Screening crystals that contain gallium for a target minimum direct gap

The question is which of 15 crystals that contain gallium has a minimum direct gap of 1.574 eV, within 0.090 eV. The minimum direct gap is calculated for one candidate at a time with LAK in VASP 6.6.1. Relaxation of the crystal structures had been done beforehand with r2SCAN. Known in advance, the mean atomic mass of the candidates is shown below.

| candidate | mean atomic mass (u) |
|---|---|
| Al2GaIn2P5 (R3m) | 50.82 |
| AlGa6InSb8 (F-43m) | 95.89 |
| Ga7InN8 (Cmmm) | 44.68 |
| GaIn5N6 (Amm2) | 60.66 |
| AlGaIn2N4 (I-4) | 47.80 |
| AlGaIn3P5 (Imm2) | 59.60 |
| GaAlN2 (R3m) | 31.18 |
| ScGaAg2S4 (I-42m) | 57.33 |
| Ti2GaPt2Sb (I-42d) | 112.90 |
| NbGaO4 (P2_1/c) | 37.77 |
| GaInSb2 (Pmn2_1) | 107.02 |
| AgGaS2 (P-4m2) | 60.43 |
| Y4AlGaN6 (Cm) | 44.70 |
| Al4GaSb5 (Imm2) | 78.65 |
| Y6ScGaN8 (P2/m) | 47.51 |

Among crystals that contain gallium, a higher mean atomic mass has mostly gone with a smaller minimum direct gap in earlier results. The choice of candidates follows this trend. The first candidate is GaIn5N6, with a minimum direct gap of 0.805 eV. This is too low, so a crystal with a lower mean atomic mass is next: NbGaO4, with 37.77 u. It gives 2.780 eV. Drawing a straight line through the two latest results gives a mean atomic mass of about 51.75 u. Among the remaining crystals, Al2GaIn2P5 (50.82 u) is nearest, with a result of 1.996 eV. According to a straight line through the last two points, a mean atomic mass of about 57.84 u should meet the target. The closest remaining choice, ScGaAg2S4 at 57.33 u, gives 1.885 eV. Since the result is above the target, the next candidate has a higher mean atomic mass. The choice is AgGaS2 (60.43 u), which gives 1.530 eV. With this result, the crystal sought has been found.